I search for the biaxial strain in the (001) plane that brings the band gap of SiGe5N8 (Cc) to 3.009 eV ± 0.020 eV, calculating with PBEsol in VASP. Available settings: -2.4, -1.6, -0.8 and 0 %. Calculations at other settings are not possible.

My first run is at 0 %. It gives 2.709 eV.
My first run used the setting at one end of the range, and its result came out too low. That leaves only settings on one side, so I ran -0.8 % next, which gives 2.866 eV.
Fitting a straight line to the last two runs, I expect the target near -1.53 %. The run at -1.6 %, the nearest option, gives 3.002 eV.
It matches the target of 3.009 eV within the tolerance. Search complete.

All runs from this brief appear below in the order in which they were made.

```
strain (%),band gap (eV)
0,2.709
-0.8,2.866
-1.6,3.002
```